What strain along [1-100] under uniaxial stress puts the volume per atom of MgZnO2 (R-3m) at 9.178 Å³? Within 0.005 Å³ is good enough. We try settings one by one with rigid-ion Morse in LAMMPS. We can't pick any setting we like. We can run at -2.4, -1.6, -0.8 and 0 %, and only there.

We start at -0.8 %. That gives 9.249 Å³.

Right now we are too high. Here is the physics: stretching a crystal usually gives it more volume. That points to -2.4 %. The result is 9.177 Å³. This one is within the tolerance. So we are finished. It took two runs.